Crystals of space group R3m screened by band gap

The search covers 8 crystals of space group R3m. Goal: a band gap of 0.27 eV, within 0.03 eV. Each candidate is run separately with revPBE in Quantum ESPRESSO 7.5. Geometries were taken from PBE+D3(BJ) relaxations done before these calculations. Candidates with their known mean atomic mass:

```
candidate,mean atomic mass (u)
GaInSeS,73.9
LaYGeI2,110.8
Hg2AsCl,127.9
ScSbTeSe2,90.5
YVBr2N2,54.6
BiSbTeSe2,123.3
Hg2AsBr,139.0
Hg2AsI,150.8
```

Earlier results for crystals of space group R3m show that a higher mean atomic mass mostly goes with a smaller band gap. This guides the choice.

A first run on Hg2AsBr returns a band gap of 0.00 eV. To bring the value up, the next candidate has a lower mean atomic mass: LaYGeI2 (110.8 u). It returns 0.25 eV. Done in two runs: this crystal is the one that was looked for.